Band gap of crystals of space group P3m1 that contain selenium: search for a set value

We seek, among 16 crystals of space group P3m1 that contain selenium, one whose band gap is 2.3 eV within 0.1 eV, calculating the band gap of one candidate at a time with GLLB-SC in GPAW. Structures: relaxed with PBEsol before these calculations. Candidates and their known mean atomic mass:

\begin{tabular}{lr}
\hline
candidate & mean atomic mass (u) \\
\hline
Zn2TeSe & 84.33 \\
ZnPb2Se3 & 119.45 \\
ZnBeTeSe & 70.24 \\
Cd2HgSeS2 & 94.75 \\
Mg3HgSeS3 & 56.08 \\
Mg2Cd4Te3Se3 & 93.16 \\
Zn2CdTe2Se & 96.22 \\
Cd4Pb2Te3Se3 & 123.65 \\
Zn6SeS5 & 52.63 \\
Cd4Pb2SeS5 & 91.94 \\
MgPbSe2 & 97.36 \\
MgZn5Se6 & 68.75 \\
Mg2Pb2SeS3 & 79.77 \\
ZnPbSe2 & 107.63 \\
MgZn3Se2S2 & 55.31 \\
Zn2Cd2TeSe2S & 84.15 \\
\hline
\end{tabular}

Earlier results for crystals of space group P3m1 that contain selenium show that those with a higher mean atomic mass mostly have a smaller band gap. This guides the choice among the candidates.

First, MgZn5Se6. Result: 2.5 eV. Above the target, so the choice moves to a higher mean atomic mass. ZnBeTeSe (70.24 u) gives 2.3 eV. The result matches the target 2.3 eV, so this is the crystal looked for. The search stops after two runs.